Search over share of Al replaced by In for a target shear modulus in AlP (zinc blende)

For AlP (zinc blende), the share of Al replaced by In was sought at which the shear modulus equalled 47.64 GPa to within 0.80 GPa. All runs used PET-OMat-S in UPET 0.3.1. Only the settings 0, 25, 50, 75 and 100 % were available for runs.

A first calculation at 100 % returned 30.77 GPa. The initial setting was at one end of the range, and the result was too low. All remaining candidates lay on one side of it. The next run used 75 % and gave 34.16 GPa. The last step went the right way but not far enough, so the next run was at 25 %. It gave 41.84 GPa. The result moved toward the target without reaching it. The search continued to 0 %, which gave 47.49 GPa. The result met the target of 47.64 GPa within the tolerance, so no further runs were made.